The Fermi velocity of crystals of space group P4/mmm that contain silicon: a search for a given value

Calculations with r2SCAN in GPAW were made, one candidate at a time, to find which of 12 crystals of space group P4/mmm that contain silicon reached a Fermi velocity of 3.11 ×10⁵ m/s, within 0.08 ×10⁵ m/s.

Earlier calculations had provided the mean nearest-neighbour distance for every candidate. These values are given in the following table.

| candidate | mean nearest-neighbour distance (Å) |
|---|---|
| TaNbSi2 | 2.57 |
| IrRuSi2 | 2.56 |
| CoRuSi2 | 2.44 |
| HfTaSi2 | 2.61 |
| Nb2SiN | 2.39 |
| ZrSiC2 | 2.24 |
| Sc2ZnSi | 2.86 |
| NiRuSi2 | 2.46 |
| TiPdSi2 | 2.67 |
| Hf2ZnSi | 2.84 |
| MoSiN2 | 2.13 |
| ZrHfSi2 | 2.69 |

In selecting candidates, I relied on the trend found earlier for crystals of space group P4/mmm that contain silicon: those with a larger mean nearest-neighbour distance mostly showed a lower Fermi velocity. For the first candidate, Hf2ZnSi, the calculation gave a Fermi velocity of 5.46 ×10⁵ m/s. To bring the value down, the search moved to a larger mean nearest-neighbour distance: Sc2ZnSi, with 2.86 Å, gave 3.11 ×10⁵ m/s. The search therefore ended with this crystal, which came within the tolerance of the target.